For 14 films that contain hafnium, the aim is to find one with an ionisation energy of 6.5 eV (tolerance 0.2 eV). The ionisation energy was obtained one candidate at a time, using HSE06@PBE in GPAW. The crystal structures had been relaxed beforehand with PBEsol, a different method from the one used here. From earlier calculations, band gap is available for every candidate and is given in the table below.

| candidate | crystal structure | film | band gap (eV) |
|---|---|---|---|
| Li2HfF6(10-10) | P-31m | 8.6 Å | 9.69 |
| HfSiC2(11-20) | P3m1 | 8.2 Å | 1.14 |
| HfC(110) | zinc blende | 7.1 Å | 1.03 |
| HfSO(001) | P2_13 | 5.6 Å | 3.76 |
| HfSnS4(110) | Imma | 5.1 Å | 2.12 |
| Hf3Sn3S4O8(010) | – | 7 Å, S at the surface | 2.24 |
| ZrHfO4(100) | P2_1 | 10.1 Å | 5.18 |
| Hf3S2O4(100) | – | 8 Å, S at the surface | 2.66 |
| HfO2(100) | P4_2/nmc | 8.9 Å | 4.88 |
| HfGeO4(100) | Cmmm | 13.0 Å | 2.84 |
| Y2HfGeO7(010) | Cm | 13.9 Å | 5.31 |
| Cs2HfS3(010) | P2_1/m | 7.7 Å | 3.62 |
| HfNF(110) | half-Heusler | 5.4 Å | 4.03 |
| Hf3Si2O10(001) | – | 8 Å, Si at the surface | 5.31 |

The choice was guided by a trend seen in earlier results for films that contain hafnium: a larger band gap mostly comes with a higher ionisation energy. A first calculation for Hf3Sn3S4O8(010) yields 7.3 eV. Too high a value is obtained, so the search moves to a smaller band gap. HfSiC2(11-20), at 1.14 eV, gives 4.0 eV. Taking the last two results as a straight line, the target corresponds to a band gap of roughly 1.97 eV. HfSnS4(110) (2.12 eV) is the nearest remaining candidate, and 6.6 eV is obtained for it. With the target of 6.5 eV matched within tolerance, the search ends at this crystal after three runs.